## The share of Ta replaced by Zr at which TaC (rock salt) attains a given density of states near the Fermi level

The question is at which share of Ta replaced by Zr the density of states near the Fermi level of TaC (rock salt) reaches 0.25 states/eV per atom, within 0.01 states/eV per atom. Calculations with PBEsol in GPAW 26.7.0 answer it. Runs could be performed at 0, 33.3, 66.7 and 100 % and at no other settings.

The initial run at 0 % yields 0.31 states/eV per atom.
The first run, at the extreme end of the available settings, gives a value above the target, so only the settings on one side remain. The next is 66.7 %, which gives 0.24 states/eV per atom.
This lies within the tolerance, and the search ends after two runs.
By interpolation between the runs, the setting for exactly 0.25 states/eV per atom is about 57.2 %.